Among 10 crystals that contain silicon, the aim was to find one with an elastic constant C12 of 123.99 GPa within 4.00 GPa. The elastic constant C12 was calculated for one candidate at a time with rigid-ion Morse in LAMMPS 22 Jul 2025. Earlier calculations had given the mean nearest-neighbour distance of every candidate. These values are collected in the following table.

| candidate | mean nearest-neighbour distance (Å) |
|---|---|
| TiZn4SiO8 (F-43m) | 1.8075 |
| SiSn3O8 (R-3) | 1.9234 |
| Mg3ZnSi2O8 (R-3m) | 1.7659 |
| SnSiO4 (P-42_1m) | 1.8772 |
| Ba2TiSiO6 (Fm-3m) | 2.0886 |
| MgZnSiGeO6 (R3) | 1.8205 |
| Li2ZrSiO5 (P4/nmm) | 1.8255 |
| Mg2SiO4 (spinel) | 1.7692 |
| Ca2SiGeO6 (Fm-3m) | 1.9850 |
| SnSiO4 (F-43m) | 1.6621 |

Candidates were selected using the trend found earlier for crystals that contain silicon: a larger mean nearest-neighbour distance mostly came with a higher elastic constant C12. A first calculation for SnSiO4 (F-43m) yielded an elastic constant C12 of 89.58 GPa. Since the value fell short of the target, the next candidate had a larger mean nearest-neighbour distance. This was Mg3ZnSi2O8 (1.7659 Å), which gave 121.54 GPa. This value agreed with the target of 123.99 GPa within the tolerance, and the crystal was taken as the one sought.